In this example, runs with PBEsol in VASP are made at different settings of pressure until the volume per atom of AlP (wurtzite) lies within 0.04 Å³ of 19.63 Å³. Runs can be carried out at 0, 1, 2, 3 and 4 GPa, and at no other setting.

A first calculation at 0 GPa gives 20.47 Å³. Result so far: too high. Physical basis for the next step: pressure lowers the volume per atom. Next setting: 2 GPa, giving 20.02 Å³. A straight line through the last two runs reaches the target at about 3.7 GPa. The nearest available setting is 4 GPa, which gives 19.62 Å³. This is within the tolerance, so the search ends.